Searching crystals of space group P3 for a target minimum direct gap

We search 9 crystals of space group P3 for one with a minimum direct gap of 2.72 eV, within 0.10 eV, and calculate each candidate in turn with PBE in GPAW. For each candidate we already know the mean atomic mass, as listed below.

| candidate | mean atomic mass (u) |
|---|---|
| Si3Sn | 50.7 |
| Si5GeSnC5 | 32.7 |
| Si3Ge | 39.2 |
| HfSi3O8 | 32.6 |
| Si3C | 24.1 |
| Si5SnPbC5 | 43.9 |
| TiSi2CO8 | 20.3 |
| TiSi3O8 | 21.7 |
| K4TaSbO6 | 46.3 |

For crystals of space group P3, earlier results link a higher mean atomic mass to a smaller minimum direct gap in most cases, and we pick candidates accordingly.

1. The first candidate is Si3Sn, and its minimum direct gap comes out as 0.41 eV.
2. Since the value is too low, we try HfSi3O8, which has a lower mean atomic mass (32.6 u). It gives 4.96 eV.
3. Fitting a straight line to the last two results gives about 41.5 u for the mean atomic mass. The closest candidate left is Si3Ge (39.2 u), which yields 0.66 eV.
4. A straight line through the last two results puts the target at a mean atomic mass of about 36.0 u. Of the crystals left, Si5GeSnC5 comes nearest, with 32.7 u. It gives 1.86 eV.

No untried candidate lies in the range the search now points to. The results and the search rule call for a mean atomic mass between 32.6 u and 32.7 u. The closest we get is 1.86 eV, for Si5GeSnC5, so the search ends without a match.